Among 10 crystals of space group F222, we look for a lattice parameter b of 8.56 Å, with a tolerance of 0.09 Å. The lattice parameter b is calculated with PET-OMAD-S in UPET 0.3.1, one crystal after another. The mean atomic mass is already known for every candidate and is listed below.

```
candidate	mean atomic mass (u)
CdHgP4	73
ScTaIn2As2	101
CdHgAs4	102
ScTaGe4	86
HfTiSi2Ge2	71
TiNbGe4	72
ScTaCd2As2	100
TiWSi4	57
Sc2Ta2GaAs	99
ScTaAl2As2	72
```

Earlier results for crystals of space group F222 show that those with a higher mean atomic mass mostly have a larger lattice parameter b. This guides the choice of candidates. The search begins with ScTaGe4. Its calculated lattice parameter b is 8.67 Å. Since the value is too high, we move to CdHgP4, which has a lower mean atomic mass (73 u). The result is 10.84 Å. With CdHgP4, we moved away from the target, which the rule of thumb did not predict. The mean atomic mass alone does not decide the outcome. The search continues. We need a lower value, so we choose HfTiSi2Ge2 with its lower mean atomic mass of 71 u. It gives 8.53 Å. This crystal is the one we were looking for.